### Adjusting strain along [001] under uniaxial stress to reach a target band gap for AlB2N3 (Cm)

The question is which strain along [001] under uniaxial stress brings the band gap of AlB2N3 (Cm) to 4.231 eV, within 0.008 eV. It is answered by HSE06@PBE calculations carried out with GPAW 26.7.0. Before the calculations, the structures were relaxed using PBE. Runs are available at -1, 0, +1 and +2 % and at no intermediate or further settings.

A first run at 0 % results in 4.112 eV. Because the value is too low and one point does not give the direction, the next run is at -1 %. The result is 4.067 eV.

The straight line through the two most recent results crosses the target at about +2.6 %. At +2 %, the nearest setting available, the result is 4.234 eV. Since this is close enough to 4.231 eV, the search is complete.